The c-axis lattice thermal conductivity at 300 K of CaZn2As2 (P-3m1) should reach 3.33 W/(m K) within 0.07 W/(m K). The pressure is varied to find the point. Method: PBEsol, program: VASP. The choice is limited to 0, 2, 4 and 6 GPa. Runs at other settings are not possible.

Starting point: 0 GPa. Result: 2.82 W/(m K).

Run one was at an extreme setting. The value was below the target. Only one direction is left to search. 2 GPa was tried next. Result: 3.31 W/(m K).

This is close enough. The search is complete after two runs.